**Screening crystals of space group I4/mmm that contain oxygen for a target volume per atom**

Which of 13 crystals of space group I4/mmm that contain oxygen has a volume per atom of 13.3 Å³, to within 0.2 Å³? To answer this, the volume per atom is calculated candidate by candidate with WC, using SIESTA 5.4.2.

For every candidate the mean atomic mass is known in advance, and it is given in the table below.

| candidate | mean atomic mass (u) |
|---|---|
| TiPb2O4 | 75 |
| Sr2TiO4 | 41 |
| Ca2SiO4 | 25 |
| Ba2TiO4 | 55 |
| Y2AuO4 | 63 |
| Mg3Sn2As2O2 | 55 |
| Ba2HfO4 | 74 |
| Bi2SeO2 | 106 |
| Sr2SnO4 | 51 |
| La2CuO4 | 58 |
| Ba2ZrO4 | 61 |
| InCd2SbO2 | 82 |
| Sr4HfTiNb2O12 | 48 |

Since earlier results for crystals of space group I4/mmm that contain oxygen show a larger volume per atom mostly accompanying a higher mean atomic mass, this relation serves as a guide in the search. As the first candidate we take Ba2TiO4. Its volume per atom comes out at 15.1 Å³. Because the last result is too high, we move to Sr2TiO4, whose mean atomic mass of 41 u is lower. The calculation yields 13.5 Å³. Since the value falls inside the tolerance, the search ends here with this crystal as the one sought.